The target is a density of 7.57 g/cm³ for Ba2LaTaO6 (C2/m), with a tolerance of 0.01 g/cm³. The biaxial strain in the (001) plane is varied, and each setting is calculated with LDA in VASP. Only the values -3, -2, -1 and 0 % can be sampled in the calculations.

We start at -3 %. The result is 7.62 g/cm³.

The last value was too high. It is known that stretching a crystal usually lowers its density. This points to -2 % as the next setting. The run gave 7.55 g/cm³. No setting meets the target. The settings -3 % and -2 % are neighbours, and the target of 7.57 g/cm³ lies between their results. Neither result is within the tolerance. The closest is -2 %, with 7.55 g/cm³. A straight line between the two results reaches the target at about -2.3 %.